Target: energy above the undeformed crystal of CaSe (rock salt) equal to 1.2 meV/atom (tolerance 0.2 meV/atom). Varied: shear strain ε_xy. Method: PBE, the unnamed code. No runs are provided outside the set +0.29, +0.57, +0.86, +1.14, +1.43, +1.71 and +2 %.

Run 1: +0.86 %, result 0.7 meV/atom. The current value is too low. Since the energy rises as the crystal is deformed further, the next setting is +1.14 %, which gives 1.2 meV/atom. This value meets the target within the tolerance, and the search is finished after two runs.